## Target band gap among crystals of four elements

Goal: a band gap of 0.698 eV, within 0.090 eV, among 16 crystals of four elements. One candidate per run, calculated with r2SCAN+rVV10 in the unnamed code. Each candidate's volume per atom, as obtained in earlier calculations, is given here.

```
candidate            volume per atom (Å³)
TiTa2CrO8 (Imm2)                    11.00
YScInN3 (I4mm)                      12.88
ScAlSb2O6 (R3m)                     12.84
HfTiSn2O6 (Pmm2)                    13.36
AlGa2SbAs2 (Pm)                     24.51
Bi4TeSO4 (Cmmm)                     18.86
Sc4Te2Se3S (Cm)                     25.14
CoMoTeO6 (P2_12_12)                 12.77
ZrNbTe2S2 (P-6m2)                   24.12
ScZnInO4 (R3m)                      12.50
Ti2Co2SbAs (P-4m2)                  15.44
TiTaTe2Se2 (P-6m2)                  24.95
Hf2WMoO10 (Cm)                      13.31
HfGaN2F (P-6m2)                     12.02
MgZn2CdO4 (Amm2)                    13.28
La2BeSb2Se (P-6m2)                  35.75
```

In earlier results on crystals of four elements, volumes per atom and band gaps mostly move in opposite directions, a larger volume per atom going with a smaller band gap. The search relies on this. The search starts with ScZnInO4, whose band gap comes out as 2.298 eV. Too high. A candidate with a larger volume per atom is next, AlGa2SbAs2 (24.51 Å³), which gives 0.657 eV. With this crystal the target 0.698 eV is met, and the search ends after two runs.